The aim is to find, among 12 films that contain titanium, a crystal with a minimum direct gap of 3.495 eV, accepted within 0.100 eV. Each candidate is calculated separately with PBE, using SIESTA 5.4.2.

Earlier calculations provide the mean nearest-neighbour distance for every candidate, as shown in the following table.

```
candidate,crystal structure,film,mean nearest-neighbour distance (Å)
TiS2(001),Fd-3m,4.8 Å,2.30
Ti3Se2O4(001),–,"7 Å, Se at the surface",2.05
MgTiNi2Bi2(11-20),R3m,4.3 Å,2.45
HfTiO4(100),P-42_1m,7.1 Å,1.92
TiC(110),zinc blende,14.9 Å,2.02
TiSnS4(110),Imma,10.2 Å,2.41
TiO2(10-11),P3_121,7.8 Å,1.82
Hf2Ti2SeO7(100),–,"8 Å, Se at the surface",1.96
ZrTiO4(001),P2/c,5.1 Å,1.90
Ti3S2O4(001),–,"7 Å, S at the surface",2.02
Hf2Ti2SO7(100),–,"8 Å, S at the surface",1.95
Zr3Ti2O10(100),–,"9 Å, Ti at the surface",1.98
```

Earlier results for films that contain titanium show that those with a larger mean nearest-neighbour distance mostly have a smaller minimum direct gap. The next candidate is chosen with this in mind.

For the first candidate, TiS2(001), the calculation gives 0.927 eV. The result is below the target. The search therefore moves to a crystal with a smaller mean nearest-neighbour distance, TiO2(10-11) (1.82 Å), which gives 3.471 eV. That meets the target of 3.495 eV within the tolerance, and the search stops after two runs.